## Tuning the density of LuF3 (P-3m1) by pressure

Which pressure gives LuF3 (P-3m1) a density of 7.270 g/cm³? The tolerance is 0.040 g/cm³. Runs with PBEsol in GPAW 26.7.0 settle this. The permitted settings are 0, 4, 8 and 12 GPa. Runs at other settings are not possible.

Starting at 12 GPa gives a value of 7.776 g/cm³. The result up to now is too high. The relevant fact is that pressure raises the density. This points toward 4 GPa. At 4 GPa the value is 7.274 g/cm³. The result matches the target of 7.270 g/cm³ within the tolerance. The search stops after two runs.